**Locating the biaxial strain in the (110) plane at which InP (zinc blende) reaches a target maximum zone-centre phonon frequency without LO shift**

Calculations with GFN1-xTB in tblite determine the biaxial strain in the (110) plane at which InP (zinc blende) has a maximum zone-centre phonon frequency without LO shift of 323 cm⁻¹, to within 1 cm⁻¹. The available settings are limited to -2, -1, 0, +1 and +2 %.

The first run, at 0 %, gives 332 cm⁻¹. This is above the target. To find which way to go, a second run follows at -2 %. It gives 348 cm⁻¹. A straight line through the last two runs reaches the target at about +1.1 %. The nearest available setting, +1 %, gives 328 cm⁻¹. By a linear estimate the target lies at about +1.8 %. The next run is at the nearest available setting, +2 %: 323 cm⁻¹. The target is 323 cm⁻¹, and this result is within tolerance. The search ends after four runs.

The table gives every run in chronological order.

| strain (%) | max. phonon at Γ, no LO shift (cm⁻¹) |
|---|---|
| 0 | 332 |
| -2 | 348 |
| 1 | 328 |
| 2 | 323 |